# A target density of states near the Fermi level among crystals of space group P4/mmm

One candidate at a time, the density of states near the Fermi level of 10 crystals of space group P4/mmm is calculated with r2SCAN+rVV10 in VASP 6.6.1 until one comes to 0.872 states/eV per atom within 0.030 states/eV per atom. Structures come from an earlier relaxation with r2SCAN.

Each candidate's mean atomic mass is known in advance:

| candidate | mean atomic mass (u) |
|---|---|
| La2SnPbO6 | 69.97 |
| RbSr3AsSe2 | 83.03 |
| LaTiSO2 | 50.17 |
| BaSrTa2O6 | 68.28 |
| HfTiCN | 63.09 |
| Sr2ZrRuO6 | 46.35 |
| LaTiTeO2 | 69.28 |
| TiTa2Ru3 | 118.83 |
| NbCo6W | 78.79 |
| LaTiSeO2 | 59.55 |

Earlier results for crystals of space group P4/mmm show that those with a higher mean atomic mass mostly have a higher density of states near the Fermi level, which guides the choice.

The search starts with LaTiSeO2, which gives 0.372 states/eV per atom.

Below target. Next is RbSr3AsSe2, whose mean atomic mass is higher, at 83.03 u. It returns 0.208 states/eV per atom.

Against the rule of thumb, RbSr3AsSe2 lands further from the target. The mean atomic mass alone does not decide the outcome, and the search goes on. As the value is below the target, TiTa2Ru3 is chosen next for its higher mean atomic mass of 118.83 u. It yields 0.875 states/eV per atom.

The search ends with this crystal, which meets the target after three runs.